## Strain along [100] under uniaxial stress needed for a given transverse strain in ZrHfSi2O8 (I-4m2)

At what strain along [100] under uniaxial stress is the transverse strain of ZrHfSi2O8 (I-4m2) equal to 0.237 %, within 0.040 %? PET-MAD-S 1.6 calculations in UPET 0.3.1 give the answer. Calculations can be done at -2.4, -1.2, +1.2 and +2.4 % and at no other setting.

The first run, at +1.2 %, gives -0.201 %. The value so far is too low. Since a crystal that is stretched in one direction usually shrinks across it, the next setting is -2.4 %. It gives 0.450 %.

A linear estimate from the last two runs puts the target near -1.2 %. The closest setting, -1.2 %, gives 0.214 %. This is within the tolerance of the target, so the search ends.